This entry seeks the pressure at which SiO2 (P3_221) has a minimum optical phonon frequency of 131.5 cm⁻¹. A deviation of 1.0 cm⁻¹ is accepted. The runs use PBEsol in VASP 6.6.1. Runs are available only at the following settings: 0, 1.5, 3 and 6 GPa.

A first calculation at 0 GPa yields 121.5 cm⁻¹.

The opening run used the extreme setting at one end. Its value lay below the target. The remaining candidates all lie on one side of it. Of these, 1.5 GPa comes next. It yields 129.2 cm⁻¹.

The trend is right but incomplete. The run at 6 GPa, further along, gives 144.6 cm⁻¹.

The runs at 1.5 GPa and 6 GPa lie on either side of the target. A run at 3 GPa, in between, gives 134.7 cm⁻¹.

Between 1.5 GPa and 3 GPa there is no further setting. Their results enclose the target of 131.5 cm⁻¹. Each misses the tolerance. The best available result is 129.2 cm⁻¹, from 1.5 GPa. Interpolating linearly gives about 2.1 GPa for the target.